# Tuning the density of Mg2ZnO3 (P-6m2) by biaxial strain in the (0001) plane

This section records a search for the biaxial strain in the (0001) plane at which the density of Mg2ZnO3 (P-6m2) equals 4.061 g/cm³ to within 0.005 g/cm³. All runs used rigid-ion Morse in LAMMPS. My runs can be set up at -1, -0.5, 0, +0.5 and +1 % and nowhere else.

A first calculation at 0 % gives 4.036 g/cm³. The current value is too low. From physics, stretching a crystal usually lowers its density. The next setting is therefore -0.5 %, and there the value is 4.062 g/cm³. That result lies close enough to the target of 4.061 g/cm³, and the search stops after two runs. Interpolated between the runs, the value of exactly 4.061 g/cm³ lies at about -0.481 %.